The biaxial strain in the (100) plane required for the mean nearest-neighbour distance of Cu2HgSiTe3Se (Cm) to reach 2.526 Å, within a tolerance of 0.002 Å, is located by a series of r2SCAN runs in VASP 6.6.1. The accessible settings were limited to 0, +1, +2 and +3 %, and no intermediate values were considered.

At 0 %, a value of 2.494 Å is obtained. +1 % was tried next, because the value so far was too low and stretching a crystal usually moves its atoms apart. It gave 2.506 Å.

A straight line through the last two runs reaches the target at about +2.7 %. The nearest available setting, +3 %, gives 2.527 Å. The tolerance is therefore satisfied, and the search was completed after three runs.